A search among crystals that contain iridium for a chosen band gap

The task: among 13 crystals that contain iridium, find one with a band gap of 1.499 eV, within 0.080 eV. Each candidate is calculated in turn with HSE06 in VASP 6.6.1. Each candidate has a known volume per atom. These values come from earlier calculations and are listed below.

```
candidate,structure,volume per atom (Å³)
IrSbSe,P2_13,19.8
PtIrSi,half-Heusler,14.8
Al4CuIr,Pmmn,16.5
TaIrSi,half-Heusler,17.1
TaIrSn,half-Heusler,19.6
Rh3IrSb4Se4,R3,19.7
MgZrAlIr,F-43m,16.4
Al4CuIr,P4/mmm,16.5
ZrIrAs,half-Heusler,18.9
Al2PtIr,Heusler,13.9
TiIrAs,half-Heusler,16.9
Al2Ir,antifluorite,16.7
AuIrS2,R-3m,19.2
```

A rule from earlier results applies to crystals that contain iridium. Those with a larger volume per atom mostly have a larger band gap. So the volume per atom guides the choice. The search begins with TaIrSn. It gives 1.628 eV. Too high. We move to a smaller volume per atom and pick AuIrS2 (19.2 Å³). The result is 2.111 eV. For AuIrS2, the value went the wrong way. So volume per atom alone does not decide the result. We continue. With the value too high, TaIrSi is tried next for its smaller volume per atom of 17.1 Å³. Result: 1.487 eV. It meets the tolerance. This crystal is the answer, found after three runs.